Identifying films with (11-20) faces with a target surface energy

The aim is to identify, from 11 films with (11-20) faces, a crystal whose surface energy equals 0.55 J/m² with a tolerance of 0.10 J/m². Candidates are calculated one after another with PET-MAD-S 1.6 in UPET. Earlier calculations provide the mean nearest-neighbour distance for every candidate, as summarised in the following table.

```
candidate           crystal structure   film  mean nearest-neighbour distance (Å)
CoPtSeO(11-20)                    R3m  6.1 Å                                1.988
In2SbP(11-20)                    P3m1  6.7 Å                                2.603
ZnSiBi2(11-20)                    R3m  6.8 Å                                2.641
NbVN2(11-20)                    P-6m2  7.2 Å                                2.032
Al2In3As5(11-20)                  R3m  6.3 Å                                2.532
ZnCdSe2(11-20)                   P3m1  4.1 Å                                2.429
MoGeO2(11-20)                    R-3m  5.6 Å                                2.029
GaInAsN(11-20)                    R3m  3.8 Å                                2.039
Zn4CdTe2S3(11-20)                 R3m  6.2 Å                                2.363
HfTiCN(11-20)                     R3m  9.5 Å                                2.087
Al2Ga3SbAs4(11-20)                R3m  6.1 Å                                2.462
```

Earlier results for films with (11-20) faces indicate that those with a larger mean nearest-neighbour distance mostly have a lower surface energy, and this trend guides the choice of candidates.

The first candidate, CoPtSeO(11-20), gives a surface energy of 0.98 J/m².

The result is above the target, so HfTiCN(11-20), with a larger mean nearest-neighbour distance of 2.087 Å, is calculated next and gives 3.50 J/m².

HfTiCN(11-20) does not follow the expected trend, as its result lies further from the target. Evidently the mean nearest-neighbour distance is not decisive on its own, and further candidates are calculated. Since the result lies above the target, the next candidate should have a larger mean nearest-neighbour distance. The choice is ZnSiBi2(11-20) (2.641 Å), giving 0.29 J/m².

A linear estimate based on the two latest results gives a mean nearest-neighbour distance of about 2.596 Å. The closest remaining crystal, In2SbP(11-20) (2.603 Å), yields 0.47 J/m².

As this matches the target within the tolerance, the crystal sought has been found and the search terminates.